# Which of the crystals that contain aluminium has the bulk modulus we want

Calculations with LDA in CP2K, made one candidate at a time, are used to find which of 11 crystals that contain aluminium reaches a bulk modulus of 220.39 GPa, within 6.00 GPa. The formation energy of every candidate is known from earlier calculations and is listed here.

```
candidate                  formation energy (eV/atom)
AlInCdO4 (R3m)                                  -2.11
Al4TeSe2S (R3m)                                 -0.66
Al3CoCu (P3m1)                                  -0.44
Al2InAsP2 (I-4m2)                               -0.44
Al4As3P (P3m1)                                  -0.52
ZnAl2SiAs4 (I-42m)                              -0.33
LaAlO3 (cubic perovskite)                       -3.66
Al3As2P (I-4m2)                                 -0.54
Al3GaSb4 (P-43m)                                -0.18
AlGaIn2O6 (P-6m2)                               -2.27
AlInS3 (R32)                                    -0.95
```

Previous results for crystals that contain aluminium suggest a useful rule: where the formation energy is higher, the bulk modulus is mostly lower. The search makes use of this.

The first candidate is Al4TeSe2S, with a bulk modulus of 31.10 GPa. The result falls short, pointing to a crystal with a lower formation energy. We take AlGaIn2O6, at -2.27 eV/atom, and obtain 203.19 GPa. The last result is too low. Going to a lower formation energy means LaAlO3, with -3.66 eV/atom, and its result is 218.28 GPa. This is the crystal being sought, so the search ends here.